Searching crystals of two elements for a given shear modulus

One at a time, 8 crystals of two elements are calculated with MACE-MPA-0 in MACE until one has a shear modulus of 119.0 GPa, within 3.0 GPa. The table lists the volume per atom for each candidate, taken from earlier calculations.

```
candidate,structure,volume per atom (Å³)
NbMo3,P2/m,16.27
Ni2As,P-62m,12.63
Nb2Se5,I4/mmm,40.56
ThCu2,P6/mmm,19.71
LuS,rock salt,19.72
LuIn3,Cu3Au type,24.30
Co5Re3,Pmm2,12.46
IrO2,Pa-3,10.18
```

For crystals of two elements, earlier results link a larger volume per atom with a lower shear modulus in most cases. That trend steers the choice of candidate.

1. The search starts with Ni2As, whose shear modulus comes out at 17.8 GPa.
2. That is too low, so next comes a crystal with a smaller volume per atom: IrO2, at 10.18 Å³. It gives 120.1 GPa.

This is the crystal that was looked for, so the search ends here.